We sought, among 13 crystals of four elements, one with a Young's modulus of 116.07 GPa, within 8.00 GPa. The Young's modulus was calculated for one candidate at a time, using MACE-MPA-0+D3(BJ) in MACE. For each candidate, the table below lists the volume per atom from earlier calculations.

```json
[
  {"candidate": "Ga2In2TeSe3", "structure": "P3m1", "volume per atom (Å³)": 27.84},
  {"candidate": "Be2SiGeAs4", "structure": "I-4", "volume per atom (Å³)": 19.12},
  {"candidate": "TiSi8SnC10", "structure": "Pm", "volume per atom (Å³)": 11.07},
  {"candidate": "Si2SnCO8", "structure": "Imm2", "volume per atom (Å³)": 10.36},
  {"candidate": "NbAu3Te3Se", "structure": "R3m", "volume per atom (Å³)": 27.36},
  {"candidate": "NaGeNO", "structure": "Pca2_1", "volume per atom (Å³)": 12.99},
  {"candidate": "In4TeSe2S", "structure": "R3m", "volume per atom (Å³)": 30.38},
  {"candidate": "Al4As3PO16", "structure": "I-4", "volume per atom (Å³)": 16.25},
  {"candidate": "ZrGe2SnO6", "structure": "R3m", "volume per atom (Å³)": 14.32},
  {"candidate": "SiGeSn2O8", "structure": "Imm2", "volume per atom (Å³)": 10.54},
  {"candidate": "ScZnInO4", "structure": "R3m", "volume per atom (Å³)": 12.83},
  {"candidate": "Mg2Hg4Te3Se3", "structure": "P3m1", "volume per atom (Å³)": 31.48},
  {"candidate": "Zr4BiSb3O14", "structure": "R-3m", "volume per atom (Å³)": 13.83}
]
```

For crystals of four elements, earlier results indicate that the Young's modulus is mostly lower where the volume per atom is larger. This served as a guide in the search.

We began with SiGeSn2O8, whose Young's modulus comes out as 238.94 GPa. Being too high, the value calls for a larger volume per atom. For Be2SiGeAs4, with 19.12 Å³, the result is 111.52 GPa. With this result within the tolerance, the crystal meets the target of 116.07 GPa, and no further candidates were examined.